This memo reports a search among 8 films that contain manganese for one with a maximum atomic spin moment of 3.949 μB, to within 0.060 μB. Candidates are calculated one after another with LDA (VWN) using FLEUR MaX-R8.1. Structures used here had been relaxed beforehand with PBEsol. Known values of the density of states near the Fermi level, from earlier calculations, are as follows.

```
candidate	crystal structure	film	DOS within 0.2 eV of the Fermi level (states/eV per atom)
MnZn(110)	CsCl type	10.4 Å	0.8
MnRh(110)	–	8 Å, Mn at the surface	1.1
Li2Mn(0001)	–	15 Å, Mn at the surface	0.8
MnRh2Re(110)	–	8 Å, Re at the surface	1.3
NbMnP(010)	Pnma	7.1 Å	1.0
MnFeNi2(001)	–	9 Å, Mn at the surface	1.2
MnS(001)	rock salt	14.9 Å	0.7
MnPd(110)	CsCl type	4.3 Å	0.5
```

Guided by earlier results for films that contain manganese, where a higher density of states near the Fermi level mostly came with a smaller maximum atomic spin moment, the search picks candidates accordingly.

1. Run 1: MnRh(110), with 3.554 μB.
2. Too low. Moving to a lower density of states near the Fermi level, the next candidate is NbMnP(010) (1.0 states/eV per atom), which gives 2.493 μB.
3. Against expectation, NbMnP(010) lands further from the target. Density of states near the Fermi level alone does not decide the outcome, and the search goes on. With the result too low, the search moves to MnPd(110), whose density of states near the Fermi level is 0.5 states/eV per atom, a lower value. It yields 3.968 μB.

The crystal meets the requirement, so no further candidates are checked. Total: three runs.